### Finding the share of Si replaced by Sn that gives SiGe (wurtzite) the wanted shear modulus

We want to find the share of Si replaced by Sn at which SiGe (wurtzite) has a shear modulus of 26.91 GPa, within 0.50 GPa. The runs are done with GFN1-xTB in tblite. Keep in mind that calculations are available only at 0, 33.3, 66.7 and 83.3 %, so the answer has to be one of these settings.

A first run at 33.3 % gives 33.55 GPa.

Since the result lies above the target and a single run shows no trend, we add a run at 0 %. It gives 38.18 GPa.

Drawing a straight line through the last two results, we expect the target at about 81 %. The nearest setting we can use is 83.3 %, and it gives 25.67 GPa.

With the target bracketed by 33.3 % and 83.3 %, we choose 66.7 % between them and get 26.97 GPa.

The result lies within the tolerance, and we are done.

For the record, interpolation between the runs places exactly 26.91 GPa near 67.5 %.

The following table gathers every run from the steps above, in the order they were made.

```
share replaced (%)	shear modulus (GPa)
33.3	33.55
0	38.18
83.3	25.67
66.7	26.97
```